At which biaxial strain in the (0001) plane does AlBN2 (P3m1) have a density of 3.52 g/cm³? Tolerance 0.01 g/cm³. Runs use PBEsol in Quantum ESPRESSO 7.5. The available settings are -4.5, -3, -1.5 and 0 %. Nothing in between can be run.

Initial setting 0 %. Got 3.34 g/cm³. The result is too low. From physics, stretching a crystal usually lowers its density. So the search goes to -1.5 %. It gives 3.42 g/cm³. A line through the last two points hits the target near -3.4 %. Closest option is -3 %. Got 3.52 g/cm³. Result at -3 % is 3.52 g/cm³. That meets 3.52 g/cm³. Stopping here.